We search 9 crystals of three elements for one with a maximum zone-centre phonon frequency without LO shift of 373 cm⁻¹, within 8 cm⁻¹, and calculate the maximum zone-centre phonon frequency without LO shift with r2SCAN in GPAW 26.7.0 for one candidate at a time. Earlier calculations provide the volume per atom of each candidate, listed below.

```
candidate  structure  volume per atom (Å³)
CdGeAs2        I-42d                25.206
ZnCdTe2        P-4m2                31.514
SiGe2Sn        P-4m2                24.777
Si2GeSn         Pmm2                24.096
LiAl2Ir      Heusler                13.578
GaInAs2          R3m                25.636
Ga2AsP         P-4m2                21.688
Y3InC          Pm-3m                23.714
Nb2AlCu         Pmmm                15.795
```

The search relies on earlier results for crystals of three elements, in which a larger volume per atom mostly comes with a lower maximum zone-centre phonon frequency without LO shift. For GaInAs2, the first candidate, we get 253 cm⁻¹. The last value lies below the target, so the next candidate needs a smaller volume per atom. We choose Nb2AlCu (15.795 Å³), which gives 351 cm⁻¹. A linear estimate from the last two results suggests a volume per atom of roughly 13.586 Å³. The closest remaining candidate is LiAl2Ir, with 13.578 Å³, whose calculation yielded 455 cm⁻¹. The search ends without a match. The results so far and the rule that guides the search place the wanted crystal at a volume per atom between 13.578 Å³ and 15.795 Å³, but none of the untried candidates falls in that range. The closest result is that of Nb2AlCu, at 351 cm⁻¹.